## Solution: choosing among crystals that contain selenium by band gap

Out of 9 crystals that contain selenium, we want the one with a band gap of 2.774 eV, within 0.080 eV. Calculations use HSE06@PBE in GPAW and treat one candidate at a time. Before the calculations, all structures were relaxed with a different method, PBE. The table lists the mean atomic mass of the candidates, which is known in advance.

| candidate | structure | mean atomic mass (u) |
|---|---|---|
| Ca2SeS | P-6m2 | 48 |
| WSe3 | P4/ncc | 105 |
| Mg6ZnSnSe8 | C2/m | 60 |
| SnPb2Se2S | P3m1 | 121 |
| ZnIn2Se4 | I-42m | 87 |
| ZnCd2TeSe2 | Imm2 | 96 |
| GeSeS | I2_12_12_1 | 61 |
| BaAg2SnSe4 | I222 | 98 |
| Zn6Te2SeS3 | P3m1 | 69 |

Earlier results for crystals that contain selenium show that those with a higher mean atomic mass mostly have a smaller band gap. We use this to decide which candidate to try next. The first calculation, for WSe3, gives 0.873 eV. The result is below target, so GeSeS, with a lower mean atomic mass of 61 u, is next. It gives 2.795 eV. So this is the crystal we were looking for.